The question for TaVN2 (Amm2) is this: at which biaxial strain in the (001) plane does its mean nearest-neighbour distance come to 2.1137 Å, within 0.0010 Å? Calculations with r2SCAN in VASP will tell us. Here the choice is limited: a run can be performed at -0.8, 0, +0.8 and +1.6 %, and at no other setting.

The search opens with a run at +0.8 %, which gives 2.1164 Å. We know that stretching a crystal usually moves its atoms apart. With the current value too high, this points us toward -0.8 %, and the run there gives 2.1060 Å. We know now that the target lies between the values at -0.8 % and +0.8 %. A run at 0 %, in between, gives 2.1115 Å. The search ends without a setting that hits the target. The results for the neighbouring settings 0 % and +0.8 % bracket 2.1137 Å, but neither lies within the tolerance. Interpolating linearly between them, the target would be reached at about +0.36 %, while the closest actual result is that of 0 %, 2.1115 Å.